Using PBEsol in VASP 6.6.1, we calculate the band gap of 11 crystals of space group P2_1/m one after another until one reaches 1.428 eV within 0.060 eV.

For each candidate, the mean nearest-neighbour distance is known from earlier calculations and appears in the table below.

| candidate | mean nearest-neighbour distance (Å) |
|---|---|
| HfTi3Si4 | 2.4916 |
| VCo2NiSi2 | 2.2881 |
| PdPt3Si4 | 2.4248 |
| MgSn3O4 | 2.1098 |
| NbMo | 2.7276 |
| MgMnO2 | 2.1155 |
| Rb2AgAsO4 | 2.0705 |
| CuBiO2 | 1.9099 |
| CsClO3 | 1.8228 |
| Ag3PbP7 | 2.3065 |
| Si2PbN4 | 1.7832 |

We rely on earlier results for crystals of space group P2_1/m, in which a larger mean nearest-neighbour distance mostly accompanies a smaller band gap, to select among the candidates. For PdPt3Si4, the first candidate, we obtain a band gap of 0.000 eV. The value falls short of the target, and we choose MgMnO2, whose mean nearest-neighbour distance is smaller at 2.1155 Å. It gives 1.160 eV. A linear estimate from the last two points suggests a mean nearest-neighbour distance near 2.0440 Å. The closest remaining candidate is Rb2AgAsO4, at 2.0705 Å, giving 1.410 eV. With this result, the search finds the crystal that matches the target of 1.428 eV.